Using VASP and PBEsol, we search for the biaxial strain in the (001) plane at which WO3 (ReO3 type) reaches a density of 6.880 g/cm³ within 0.020 g/cm³. Calculations are available only at the following settings: -1.5, -0.75, 0, +0.75 and +1.5 %.

We begin at -0.75 % and obtain 7.069 g/cm³.

Recall that stretching a crystal usually lowers its density. The value so far being too high, the next run takes +0.75 %, and the result is 6.874 g/cm³. This is within the tolerance, so the search ends.